For HgS (Pnma), we look for the share of S replaced by Se that brings the volume per atom to 26.25 Å³, allowing a deviation of 0.08 Å³, and we do so by running PET-OMat-S+D3(BJ) calculations in UPET 0.3.1. We should keep in mind that runs are possible only at 0, 25, 50, 75 and 100 %.

We begin at 50 %, where the calculation yields 25.45 Å³.

We are below the target and need a second point to see which way to go. At 100 % the calculation gives 26.43 Å³.

The target now lies between the results at 50 % and 100 %, so we try 75 %, which lies between them. It gives 26.01 Å³.

The neighbouring settings 75 % and 100 % give results on either side of the target of 26.25 Å³, yet neither falls within the tolerance. The closer of the two is 100 %, with 26.43 Å³, and a straight line between the two results would reach the target at about 89 %.